The workflow varies the biaxial strain in the (100) plane for Ba2HfS4 (I4/mmm). It stops when the calculated in-plane stress is within 0.2 GPa of -1.0 GPa. All runs use PBE in ABINIT. Calculations are restricted to the settings -1.5, -0.75, +0.75 and +1.5 %.

A first calculation is made at +0.75 %. It returns 1.0 GPa.

The current value is too high. It is known that more stretching needs more tensile stress. The search therefore moves to -0.75 %, which gives -1.0 GPa. The result matches the target of -1.0 GPa within the tolerance. No further runs are needed.